The task is to find the shear strain between [001] and [010] at which In2O3 (Pbcn) has a mean nearest-neighbour distance of 2.1395 Å, to within 0.0008 Å. Each run uses PET-OMAD-S in UPET. Runs can only be done at 0, +1.2, +2.4 and +3.6 %. Nothing in between is available.

At 0 %, the first calculation yields 2.1462 Å. With the first run at an extreme setting giving too high a value, there was only one way to go, and +2.4 % was run next, giving 2.1417 Å. From a linear estimate through the last two points, the target lies near +3.6 %. The closest available setting, +3.6 %, yields 2.1379 Å. Neither +2.4 % nor +3.6 %, adjacent among the available settings, gives a result within the tolerance, although their results enclose 2.1395 Å. The closer of the two is +3.6 % with 2.1379 Å. A linear estimate places the crossing at about +3.1 %.